The aim here is to find, among 13 crystals of space group C2, one with a transverse speed of sound of 2.8 km/s to within 0.1 km/s. Each candidate is calculated in turn using MACE-MPA-0 in MACE.

The mean atomic mass is already known for each candidate and is listed below.

| candidate | mean atomic mass (u) |
|---|---|
| In3AgAu | 129.86 |
| Cu4PdSn | 79.89 |
| Mg2SiSnAs4 | 61.89 |
| TiWSi2Ge2 | 72.19 |
| GaB6As | 26.19 |
| LuScSi2O7 | 35.28 |
| AlCuSb2P2 | 66.00 |
| CoNiCu | 60.39 |
| LaTa2AlO8 | 54.65 |
| WSnO5 | 54.65 |
| Si3C2O10 | 17.88 |
| GeC2O6 | 21.41 |
| Al2In6Sb5As3 | 98.53 |

Earlier work on crystals of space group C2 suggests a helpful rule for them: where the mean atomic mass is higher, the transverse speed of sound is mostly lower. This guides the choice.

The first candidate is Si3C2O10, with a transverse speed of sound of 3.7 km/s. That is too high, so we turn to a crystal with a higher mean atomic mass: LaTa2AlO8, whose mean atomic mass is 54.65 u. It gives 2.8 km/s. That settles it: this is the crystal the search set out to find.